For 10 crystals of the CsCl type that contain cobalt, the lattice parameter a is calculated successively with PBE in SIESTA 5.4.2 until one is found with a value of 2.8540 Å, within 0.0090 Å.

For all candidates, the mean atomic mass is available beforehand and appears in the table that follows.

| candidate | mean atomic mass (u) |
|---|---|
| AlCo | 42.96 |
| TiCo | 53.40 |
| CoRu | 80.00 |
| GaCo | 64.33 |
| FeCo | 57.39 |
| HfCo | 118.71 |
| NbCo | 75.92 |
| CoPt | 127.01 |
| TaCo | 119.94 |
| CoGe | 65.78 |

For crystals of the CsCl type that contain cobalt, the mean atomic mass and the lattice parameter a have been found to rise together in most cases, which informs the selection of the next candidate.

The first calculation concerns GaCo and yields a lattice parameter a of 2.8881 Å. Because this value is above the target, the next calculation concerns TiCo, whose mean atomic mass is lower, at 53.40 u. It returns 2.9823 Å. The calculation for TiCo departs from the target rather than approaching it. This indicates that other factors besides the mean atomic mass play a part. The search goes on. As the result is too high, AlCo is chosen next, its mean atomic mass of 42.96 u being lower. It produces 2.8564 Å. This crystal thus satisfies the condition of the search, which ends here.